Which pressure gives Ba3Hf3Al2 (P-4m2) a density of 8.03 g/cm³, within 0.05 g/cm³? We address this with PBEsol calculations in VASP 6.6.1. Calculations are available only at 0, 1.5, 3 and 6 GPa.

The first run, at 0 GPa, gives 7.48 g/cm³.

The result to date is too low. The next step follows from the fact that pressure raises the density. Setting 3 GPa gives 8.03 g/cm³.

With this result inside the tolerance, the search stops.